# Choosing the strain along [010] under uniaxial stress for a set density in FeNi3B2 (Fmm2)

The question is which strain along [010] under uniaxial stress brings the density of FeNi3B2 (Fmm2) to 7.93 g/cm³ within 0.01 g/cm³. It is answered by runs with PET-OMat-S in UPET 0.3.1. Runs are possible only at 0, +1, +2 and +3 %.

The first run is at 0 % and gives 7.96 g/cm³. So far the value is too high. It is known that stretching a crystal usually lowers its density. This points to +2 % as the next setting. The result is 7.90 g/cm³. Joined by a straight line, the last two runs reach the target at about +1.0 %. So the next run is at +1 %, the nearest setting available. It gives 7.93 g/cm³. This is within the tolerance. The search ends.

Below is every run from this search, earliest first.

\begin{tabular}{lr}
\hline
strain (\%) & density (g/cm³) \\
\hline
0 & 7.96 \\
2 & 7.90 \\
1 & 7.93 \\
\hline
\end{tabular}